**Tuning the volume per atom of ZnS (zinc blende) by strain along [110] under uniaxial stress**

This section locates, by PBE calculations in VASP, the strain along [110] under uniaxial stress for which the volume per atom of ZnS (zinc blende) equals 20.116 Å³ within 0.009 Å³. Calculations are available only at -1, -0.5, 0, +0.5 and +1 %.

Starting at +0.5 %, we obtain 20.221 Å³.

The value so far is too high. Since stretching a crystal usually gives it more volume, the next run used 0 %, which gave 20.179 Å³.

The direction was correct but the step too small. The run at -1 %, beyond the last one, yields 20.091 Å³.

Drawing a straight line through the last two results gives about -0.72 % for the target. At -0.5 %, the nearest setting available, the result is 20.134 Å³.

Neither -1 % nor -0.5 % reaches 20.116 Å³ within the tolerance, although the two neighbouring settings bracket it. A linear fit through both results gives about -0.71 %. The best available setting is -0.5 %, with 20.134 Å³.